Using PBEsol in VASP 6.6.1, we look for the pressure at which LiNbS2 (P6_3/mmc) has a lattice parameter c of 12.183 Å, give or take 0.030 Å. The settings we can compute are limited to 0, 3, 6 and 12 GPa.

The starting point is 0 GPa, with a result of 12.796 Å. The value so far is too high. Since pressure usually shortens the lattice parameters, the next setting to try is 6 GPa, which gave 12.434 Å. From a straight line through the two latest points, the target should lie near 10.2 GPa. At 12 GPa, the nearest available setting, we get 12.166 Å. That falls within the tolerance, which finishes the search after three runs.